Setting the electronic permittivity of GeSe2 (I-42d) by means of the biaxial strain in the (110) plane

I searched for the biaxial strain in the (110) plane at which the calculated electronic permittivity of GeSe2 (I-42d) equals 8.42 within 0.02. All runs used PBEsol in the unnamed plane-wave code. I could run the calculations only at the following settings: -3, -1.5, 0, +1.5 and +3 %.

At +1.5 %, the first calculation yielded 8.08. The result lay below the target, and with only one run the direction was unclear. A run at 0 % gave 8.17. The last two runs, joined by a straight line, point to about -4.2 %. I therefore calculated at -3 % and obtained 8.41. With this value inside the tolerance, I ended the search, having made three runs.